### Searching crystals that contain aluminium for a chosen effective hole mass

We look for an effective hole mass of 0.4 mₑ, within 0.1 mₑ, among 13 crystals that contain aluminium. Each candidate is calculated separately. The method is LDA, the program GPAW. The band gap of every candidate is known from earlier calculations. Here they are.

```
candidate,structure,band gap (eV)
AlIn2AsP2,I-4m2,0.91
LiAlBr4,Cmmm,2.28
MgSc2ZnAl2O8,Imm2,3.97
Al6As5N,P31m,0.77
GaAl3As4,P-43m,1.07
Al2O3,C2/m,4.76
Al4Bi2SbAs,P-42m,0.41
YAlO3,R-3,4.73
Al3GaSb2As2,Cmm2,0.43
ScAlSe3,P3m1,1.13
Al2GaInO6,R3,3.35
BaAlSiH,P3m1,0.57
ScAlBi2O6,R3,2.95
```

The band gap helps us here. In earlier results for crystals that contain aluminium, crystals with a larger band gap mostly also had a larger effective hole mass. Our first choice is GaAl3As4. The calculated effective hole mass is 0.2 mₑ. Too low. We need a larger band gap, so we take ScAlSe3 (1.13 eV). It gives 0.4 mₑ. The result is close enough to 0.4 mₑ, and the search stops here.